Finding the biaxial strain in the (0001) plane that gives TiZnBi2 (P3m1) its target mean nearest-neighbour distance

For TiZnBi2 (P3m1), we are looking for the biaxial strain in the (0001) plane that gives a mean nearest-neighbour distance of 2.781 Å within 0.001 Å. Each run is a PBE calculation in GPAW 26.7.0. We can carry out the calculations at -1.2, 0, +1.2 and +2.4 %, and at no other settings.

At 0 %, the starting point, the result is 2.789 Å. Since the value is too high and one run can't show the direction, we checked -1.2 % as well, which gives 2.797 Å. A straight line through the last two runs reaches the target at about +1.2 %. The nearest setting we can use is +1.2 %, which gives 2.780 Å. That is within the tolerance, so the search ends here after three runs.